Selection of crystals that contain tellurium by band gap

The question was which of 14 crystals that contain tellurium had a band gap of 3.901 eV, within 0.100 eV. The band gap was calculated for one candidate at a time with G0W0@PBE in VASP 6.6.1. The geometries used here came from an earlier relaxation with PBEsol.

For all candidates, the mean atomic mass was known beforehand:

```json
[
  {"candidate": "Li8TeS3 (Pm-3m)", "mean atomic mass (u)": 23},
  {"candidate": "SnPbTeSe (R3m)", "mean atomic mass (u)": 133},
  {"candidate": "MgCdTe2 (P3m1)", "mean atomic mass (u)": 98},
  {"candidate": "LiGaTe2 (I-42d)", "mean atomic mass (u)": 83},
  {"candidate": "CaTeO4 (I4_1/a)", "mean atomic mass (u)": 39},
  {"candidate": "MgHgTe2 (R3m)", "mean atomic mass (u)": 120},
  {"candidate": "TeO2 (P4_12_12)", "mean atomic mass (u)": 53},
  {"candidate": "BaTe2 (I4/mcm)", "mean atomic mass (u)": 131},
  {"candidate": "KNaGa2Te4 (I422)", "mean atomic mass (u)": 89},
  {"candidate": "Be4Te3Se (P-4m2)", "mean atomic mass (u)": 62},
  {"candidate": "Sr4Te3S (Pm-3m)", "mean atomic mass (u)": 96},
  {"candidate": "InTlTeSe (Ima2)", "mean atomic mass (u)": 131},
  {"candidate": "Ca2TeSe (P4/mmm)", "mean atomic mass (u)": 72},
  {"candidate": "ZnPbTe2 (P-4m2)", "mean atomic mass (u)": 132}
]
```

Earlier results for crystals that contain tellurium showed that those with a higher mean atomic mass mostly had a smaller band gap, and this guided the choice of candidates. The first candidate was MgHgTe2, whose band gap came out as 0.834 eV. Too low. The search moved to a lower mean atomic mass and chose CaTeO4, at 39 u, which gave 4.167 eV. From the last two results, a straight line gave a mean atomic mass of about 45 u for the target. TeO2, at 53 u, was the nearest remaining crystal and gave 3.907 eV. The search ended here, since this was the crystal that had been sought.